# Finding the biaxial strain in the (001) plane at which ZnCdCu4Sn2S8 (C2) has the desired density

This search concerns ZnCdCu4Sn2S8 (C2): which biaxial strain in the (001) plane brings its density to 4.87 g/cm³, within 0.01 g/cm³? Each run is a calculation with PBEsol in VASP. The runs are restricted to the settings -2, -1, 0, +1 and +2 %. Intermediate values cannot be computed.

A first run is made at 0 %. It gives 4.78 g/cm³.

The value obtained is too low. Physically, stretching a crystal usually lowers its density. The search accordingly proceeds to −2 %, with a result of 4.89 g/cm³.

The runs at −2 % and 0 % lie on either side of the target. The next run, at −1 %, gives 4.84 g/cm³.

The settings −2 % and −1 % are adjacent, and the target, 4.87 g/cm³, falls between their results. Neither lies within the tolerance, so the search ends without a match. The nearest result is that of −2 %, 4.89 g/cm³. Linear interpolation places the target at about −1.6 %.

The following table gives every run described so far, in order of execution.

```
strain (%)  density (g/cm³)
0                      4.78
−2                     4.89
−1                     4.84
```